This search targets an in-plane stress of -6.100 GPa (within 0.400 GPa) for Al2Cu (I4/mcm), varying the biaxial strain in the (100) plane. All runs use HSE06 in the unnamed plane-wave code. Runs can be performed at -2.4, -1.2, +1.2 and +2.4 %, but not at any intermediate setting.

A first run at -1.2 % gives -2.975 GPa.

Because more stretching needs more tensile stress, a value that is too high points toward -2.4 %. That run gives -6.047 GPa.

This matches the target of -6.100 GPa within the tolerance, so the search ends.